Which of 13 crystals that contain gallium has a band gap of 0.84 eV within 0.10 eV? Candidates calculated in turn with PBEsol using the unnamed plane-wave code.

Earlier calculations give the following formation energy for the candidates.

```
candidate     structure  formation energy (eV/atom)
Al2GaIn3N6           Cm                      -0.481
GaInBiSb           P3m1                       0.009
VGa3O7              R3m                      -2.046
AlGa2Cu3S6         C2/m                      -0.508
Al3Ga2InSb6        P3m1                      -0.090
NbGa3            I4/mmm                      -0.368
LiGaSeS      I2_12_12_1                      -0.965
AlGaInAsP2           Cm                      -0.343
AlGa4Sb4N           R3m                       0.038
Al3Ga2Sb5            C2                      -0.119
SrZnGaPt            R3m                      -0.615
YSc2Ga2N5          R-3m                      -1.187
GaIn3Sb4            R3m                      -0.072
```

Previous results for crystals that contain gallium: higher formation energy, mostly smaller band gap. Used to order the candidates.

The first candidate, AlGa2Cu3S6, gives 0.65 eV.

To bring the result up, SrZnGaPt is calculated next, with a lower formation energy of -0.615 eV/atom. It gives 0.00 eV.

Away from the target with SrZnGaPt, contrary to what formation energy suggested. Continuing the search. To bring the result up, YSc2Ga2N5 is calculated next, with a lower formation energy of -1.187 eV/atom. It gives 0.89 eV.

This crystal fits. No further candidates checked.